Searching crystals of two elements for a wanted mean nearest-neighbour distance

The aim is to find, among 12 crystals of two elements, a crystal whose mean nearest-neighbour distance is 2.22 Å within 0.04 Å. We calculate one candidate after another, using PBE in Quantum ESPRESSO.

The mean atomic mass of each candidate is already known and is listed below.

| candidate | structure | mean atomic mass (u) |
|---|---|---|
| MnO2 | Fd-3m | 28.98 |
| CuP2 | P2_1/c | 41.83 |
| Cu3Te2 | P4mm | 89.17 |
| In2Ni | I4/mcm | 96.11 |
| ZnS | R3m | 48.72 |
| CaB6 | Pm-3m | 14.99 |
| Ni3Cu | I4/mmm | 59.91 |
| Si3Ge2 | R3m | 45.90 |
| NiW | P4/mmm | 121.27 |
| LaSc3 | Fm-3m | 68.44 |
| SiO2 | I-4 | 20.03 |
| AlP | P6_3/mmc | 28.98 |

Previous results for crystals of two elements point to a simple trend, in which those with a higher mean atomic mass mostly also have a larger mean nearest-neighbour distance. The choice of candidates follows this trend.

For the first candidate, Cu3Te2, the calculation gives 2.65 Å.

To bring the result down, we choose Ni3Cu, whose mean atomic mass is lower at 59.91 u. The calculation gives 2.50 Å.

Too high, so we move to a lower mean atomic mass and try CuP2 (41.83 u). Its result is 2.23 Å.

This is the crystal we were looking for, and the search ends here.